For Cd2SeS (P3m1), we look for the biaxial strain in the (0001) plane that gives a density of 5.018 g/cm³ within 0.010 g/cm³. The density is calculated with MACE-MPA-0, using MACE 0.3.16. The available settings are -3.6, -2.4, -1.2 and 0 %. Values between them cannot be run.

At 0 %, the first run gives 4.937 g/cm³. The next run uses -2.4 % and gives 5.087 g/cm³. This choice follows from two facts: the value so far is too low, and stretching a crystal usually lowers its density.

A linear estimate from the last two runs puts the target near -1.3 %. We use the closest available setting, -1.2 %. It gives 5.011 g/cm³. This lies within the tolerance around the target, and the search is complete after three runs.

The runs described in this section appear in the table below, in the order in which they were carried out.

| strain (%) | density (g/cm³) |
|---|---|
| 0 | 4.937 |
| -2.4 | 5.087 |
| -1.2 | 5.011 |